This search finds the biaxial strain in the (001) plane that gives TaNbP2 (Imm2) an in-plane stress of 4.17 GPa, within 0.70 GPa. Each run is a PBE calculation in VASP 6.6.1. No setting other than -2, -1, +1 and +2 % can be run.

The first run, at +2 %, gives 7.05 GPa.

So far the result is too high. Because more stretching needs more tensile stress, the search moves to +1 %. The result there is 3.71 GPa.

The result lies close enough to 4.17 GPa, within the tolerance, and the search is complete.